**Which of the crystals of space group Fm-3m has the required bulk modulus**

The problem is to find which of 13 crystals of space group Fm-3m has a bulk modulus of 181.2 GPa, within 8.0 GPa. The bulk modulus is calculated with r2SCAN in VASP, for one candidate at a time. Earlier work has established the volume per atom of all candidates. The values are as follows.

```
candidate,volume per atom (Å³)
CaTa2O6,13.565
NbAlPb2O6,12.073
Cs2InAgBr6,33.886
HfVF6,16.630
K2SnCl6,27.765
Cs2PtI6,43.004
Ni7Cu,10.616
Ba2TiNbO6,13.518
CsRbCd2Br6,33.776
HfTiBr6,36.101
BaGe2PbO6,11.706
W3Mo,15.900
Cs2SnCl6,31.829
```

For crystals of space group Fm-3m, earlier results indicate that the bulk modulus is mostly lower where the volume per atom is larger. The choice of candidate is guided accordingly.

1. The search starts at Cs2InAgBr6, whose calculated bulk modulus is 26.4 GPa.
2. As the result is too low, we proceed to HfVF6, whose volume per atom of 16.630 Å³ is smaller. The calculation gives 87.1 GPa.
3. Since the value is too low, the next candidate should have a smaller volume per atom. We choose Ni7Cu (10.616 Å³), which gives 212.2 GPa.
4. The last two results suggest, on a straight line, a volume per atom of about 12.106 Å³. We therefore calculate NbAlPb2O6, whose volume per atom of 12.073 Å³ is the closest remaining, and obtain 189.6 GPa.
5. The result exceeds the target. We therefore turn to Ba2TiNbO6, whose volume per atom is larger at 13.518 Å³, and obtain 179.0 GPa.

The result matches the target of 181.2 GPa within the tolerance, so this is the crystal we were looking for.